Which of 14 crystals that contain carbon reaches a band gap of 0.632 eV, within 0.100 eV? Candidates are calculated one after another with RPBE in ABINIT. The calculations used structures previously relaxed with PBE. The candidates, with their known mean atomic mass:

| candidate | structure | mean atomic mass (u) |
|---|---|---|
| SiC | P3m1 | 20.0 |
| VGaC2 | P6_3mc | 36.2 |
| Nb2AlC | P6_3/mmc | 56.2 |
| SiGe2C | Pmm2 | 46.3 |
| Si7GeC8 | P3m1 | 22.8 |
| Zr3Si5C8 | P3m1 | 31.9 |
| HfSi7C8 | P3m1 | 29.4 |
| Ge3C | P-4m2 | 57.5 |
| Si7SnC8 | P3m1 | 25.7 |
| Si3C2 | Imm2 | 21.7 |
| MgCdC2O6 | R-3 | 25.7 |
| SiC | Imm2 | 20.0 |
| NbSi5Ge3C3 | P3m1 | 40.6 |
| GeC2O6 | C2 | 21.4 |

In earlier results for crystals that contain carbon, the mean atomic mass and the band gap mostly move in opposite directions. A candidate with a higher mean atomic mass is therefore expected to have a smaller band gap. GeC2O6 is calculated first and gives 4.263 eV. Ge3C follows, chosen for its higher mean atomic mass of 57.5 u. Result: 0.000 eV. A straight-line estimate gives a mean atomic mass of about 52.1 u. Of the remaining candidates, Nb2AlC at 56.2 u is nearest. Result: 0.000 eV. To raise the value, NbSi5Ge3C3 (mean atomic mass 40.6 u, so lower) is tried: 0.000 eV. Zr3Si5C8 follows, chosen for its lower mean atomic mass of 31.9 u. Result: 0.865 eV. The last two results, joined by a straight line, point to a mean atomic mass of about 34.2 u. Next is VGaC2 (36.2 u): 0.468 eV. The results and the guiding rule place the required mean atomic mass between 31.9 u and 36.2 u, for a target of 0.632 eV. No remaining candidate has a mean atomic mass in that range, so the search ends here. The nearest value obtained was 0.468 eV, for VGaC2.